This part concerns GeSnSe2 (single layer). Using rev-vdW-DF2 calculations in VASP, I search for the biaxial strain in its plane at which its effective hole mass is 0.355 mₑ, give or take 0.009 mₑ. I have set up calculations at 0, +1.2, +2.4 and +3.6 % only. Settings between these values are not possible.

I started at 0 %, which gives 0.243 mₑ. First run: extreme setting, value too low. Remaining settings lie on one side. Run at +1.2 % gives 0.284 mₑ. On a linear estimate through the last two runs, the target lies at about +3.3 %. I used +3.6 %, the nearest available, and obtained 0.428 mₑ. A straight line through the last two runs reaches the target at about +2.4 %. The nearest available setting is +2.4 %, which gives 0.349 mₑ. With that, the target of 0.355 mₑ is met within the tolerance, after four runs in total.